Searching films with (110) faces for a target ionisation energy

This search goes through 9 films with (110) faces looking for an ionisation energy of 1.92 eV within 0.20 eV. The ionisation energy of each candidate comes from a separate TASK calculation in VASP 6.6.1. Before these calculations, the crystal structures had been relaxed with HSE06. From earlier calculations, the band gap of every candidate is already known:

| candidate | crystal structure | film | band gap (eV) |
|---|---|---|---|
| Sr2SnO4(110) | Cmce | 13.0 Å | 4.06 |
| MgSiO3(110) | Cmcm | 10.3 Å | 5.59 |
| MoO2(110) | fluorite | 8.7 Å | 0.73 |
| CuBSe2(110) | I-42d | 9.3 Å | 1.65 |
| HC2N3(110) | Cmc2_1 | 11.6 Å | 3.75 |
| ScTaO4(110) | P2/c | 3.7 Å | 4.93 |
| Ba3ZnN2O(110) | P4/mmm | 14.4 Å | 1.28 |
| ZnMoO4(110) | P2/c | 7.2 Å | 3.26 |
| Sr2MgSb2(110) | Cmc2_1 | 9.2 Å | 1.84 |

The search draws on a trend seen in earlier results for films with (110) faces: a larger band gap mostly comes with a higher ionisation energy.

1. Our first calculation is for Sr2SnO4(110), with a result of 5.27 eV.
2. Too high, so we pick a candidate with a smaller band gap. Ba3ZnN2O(110) has 1.28 eV and gives 1.88 eV.

This is the crystal we were looking for, and the search ends here.